The question to be answered is which of 15 crystals that contain aluminium has an effective hole mass of 0.43 mₑ, within 0.05 mₑ. The effective hole mass is calculated for one candidate at a time with LAK in VASP 6.6.1. All structures used here had been relaxed beforehand, with PBEsol.

Earlier calculations provide the minimum direct gap for every candidate, as given in the following table.

```
candidate          minimum direct gap (eV)
YSc2AlN4 (I4/mmm)                    0.972
Y2AlInN4 (R3m)                       2.003
Al2CdTe2Se2 (C2)                     2.352
Al3As2P (Imm2)                       2.300
Al4SbAs2P (Pm)                       1.424
Al6SbAsP4 (Pm)                       1.222
Al5SbAs2P2 (R3m)                     1.322
Al4BiSb3 (Cm)                        1.218
AlIn6As2P5 (R3m)                     1.358
AlIn2AsP2 (I-4m2)                    1.919
YAlIn2N4 (Pm)                        1.705
AlN (wurtzite)                       5.289
AlGaInAs3 (P3m1)                     1.009
Sc2AlGaN4 (P3m1)                     3.637
AlGa4Sb5 (I-4)                       1.028
```

The selection is guided by earlier results for crystals that contain aluminium, in which a larger minimum direct gap mostly accompanies a larger effective hole mass.

For Y2AlInN4, taken first, the effective hole mass comes out as 0.70 mₑ.

This is too high, so a crystal with a smaller minimum direct gap is taken next: YAlIn2N4, whose minimum direct gap is 1.705 eV. It gives 1.50 mₑ.

The result for YAlIn2N4 has moved away from the target, contrary to the rule of thumb, so the minimum direct gap is evidently not all that matters. The search is nevertheless continued. A value above the target calls for a crystal with a smaller minimum direct gap. The choice falls on YSc2AlN4 (0.972 eV), which yields 0.41 mₑ.

This crystal meets the target within the tolerance, and no further candidates are examined after three runs.